Estimated Vickers hardness among crystals that contain silicon

Target: estimated Vickers hardness of 4.3 GPa, tolerance 0.2 GPa, among 11 crystals that contain silicon. Estimated Vickers hardness is computed per candidate, using GFN1-xTB in tblite 0.8.0.

Bulk modulus of the candidates, from earlier calculations:

| candidate | bulk modulus (GPa) |
|---|---|
| Si3Ge3SnC (R3m) | 90.8 |
| Si3Ge2SnC2 (Cm) | 112.2 |
| SiGe5C2 (P-42m) | 96.6 |
| Si2Ge3Sn (Imm2) | 74.8 |
| Si5Sn3 (Cmm2) | 73.1 |
| SiGe3C4 (P-43m) | 173.2 |
| Si5Ge6Sn (P3m1) | 72.2 |
| Si4Ge5Sn (R3m) | 71.7 |
| SiGe (P3m1) | 76.2 |
| Si4Ge7Sn3 (R3m) | 66.4 |
| Si5GeSn2 (Cmm2) | 70.7 |

The choice follows a trend seen before in crystals that contain silicon. A higher bulk modulus there mostly means a higher estimated Vickers hardness.

The first crystal calculated is Si5Ge6Sn, with an estimated Vickers hardness of 5.1 GPa. Result too high. Next candidate Si4Ge7Sn3, bulk modulus 66.4 GPa, lower than before. Result 4.3 GPa. This crystal is the one the search was looking for.